The aim is to find the biaxial strain in the (001) plane at which ZrTa6C7 (C2/m) has a volume per atom of 11.9 Å³ (tolerance 0.1 Å³). Calculations were run with r2SCAN in VASP. The available settings are limited to 0, +1, +2 and +3 %.

The search begins at 0 %, which yields 11.4 Å³. It is known that stretching a crystal usually gives it more volume. As the value at this point was too low, +1 % was chosen next and returned 11.5 Å³.

The change was in the right sense but insufficient, so +2 % is tried, with a result of 11.7 Å³. From a linear estimate the target should lie at roughly +3.0 %. The run is made at +3 %, the closest available setting, and returns 11.9 Å³. As this is close enough to the target of 11.9 Å³, no further runs were needed.